**Finding the thickness of a film with (100) faces that gives ZrO2 (Pca2_1) a desired surface energy**

Suppose we need the surface energy of ZrO2 (Pca2_1) to be 1.409 J/m², within 0.008 J/m². Calculations with r2SCAN in the unnamed code tell us which thickness of a film with (100) faces achieves this. Calculations are available only at the following settings: 5.3, 7.9, 10.5 and 13.1 Å.

The search opens with a run at 13.1 Å, which gives 1.492 J/m². Starting at the limit of the range, the first run gave too high a value. The remaining settings all lie on one side of it. Of these, 10.5 Å comes next. Its run gives 1.452 J/m². Continuing in the same direction to 7.9 Å gives 1.409 J/m², as the previous step had not gone far enough. The result lies within the tolerance of the target value, so no further runs are needed.